Target: a strain normal to the plane of 2.5 % for PdS (NiAs type), within 0.2 %. To get there, the biaxial strain in the (0001) plane is changed and each run is calculated in VASP 6.6.1 with PBEsol. Calculations are limited to -2, -1, +1 and +2 %.

Run 1, at +2 %, yields -2.0 %. So far the value is too low. Known from physics: a crystal that is stretched in a plane usually gets thinner across it. Next run uses -1 % and gives 1.2 %. On a linear estimate the target lies at about -2.2 %. The closest setting that can be run is -2 %: 2.4 %. Target reached, and the search ends after three runs.